Exercise: screening crystals that contain zinc for a chosen formation energy

The task is to find, among 14 crystals that contain zinc, a crystal whose formation energy is −1.90 eV/atom within 0.07 eV/atom. I run PBEsol+D3 in SIESTA for one candidate after another.

For each candidate, the mean nearest-neighbour distance is known from earlier work, and I collect the values in the following table.

| candidate | structure | mean nearest-neighbour distance (Å) |
|---|---|---|
| ZnO | rock salt | 2.11 |
| MgZn2O3 | Cm | 1.97 |
| MgZnBr4 | P2/m | 2.62 |
| MgZnI4 | P2/m | 2.85 |
| Zn4CdSe4S | Imm2 | 2.43 |
| Mg2Zn3CdO6 | P3m1 | 2.13 |
| Zn3Te2S | I-4m2 | 2.47 |
| ZnHgTeSe | Pmm2 | 2.57 |
| Mg3Zn3Se5O | R32 | 2.33 |
| ZnCd2Te3 | Pm | 2.70 |
| ZnS | P6_3mc | 2.31 |
| Zn5Se2S3 | R3m | 2.35 |
| Ca2ZnN2 | I4/mmm | 2.05 |
| Mg3Zn3Se4O2 | R32 | 2.26 |

I choose the candidates using a trend from earlier results: among crystals that contain zinc, the formation energy is mostly higher where the mean nearest-neighbour distance is larger. For Zn4CdSe4S, the first candidate, I get a formation energy of −0.60 eV/atom. Since the value is too high, I move to MgZn2O3, whose mean nearest-neighbour distance is smaller at 1.97 Å. The result is −1.94 eV/atom. This is the crystal I was looking for, so the search ends after two runs.